This search goes through 13 crystals of space group R-3m until one reaches a volume per atom of 20.70 Å³ within 0.50 Å³. Calculations use PET-MAD-S 1.6 in UPET 0.3.1, one candidate at a time.

The candidates and their known mean atomic masses are listed here.

| candidate | mean atomic mass (u) |
|---|---|
| Pb2TeS | 143.5 |
| B6As | 20.0 |
| BaSrF4 | 50.2 |
| Zr2HfTi2N5 | 52.7 |
| AlNi | 42.8 |
| AgHF2 | 36.7 |
| Mg6ZnO7 | 23.1 |
| YAl4N5 | 26.7 |
| HfGe5N8 | 46.7 |
| Zr3Hf2O10 | 52.7 |
| GaInAs2 | 83.6 |
| KTlO2 | 68.9 |
| NaCu4Sb2 | 74.4 |

Earlier results for crystals of space group R-3m show that those with a higher mean atomic mass mostly have a larger volume per atom. This guides the choice of the next candidate.

The search begins with AlNi, whose volume per atom is 12.20 Å³. Too low. The next candidate, GaInAs2, has a higher mean atomic mass of 83.6 u and gives 20.91 Å³. It is the crystal that was looked for, found after two runs.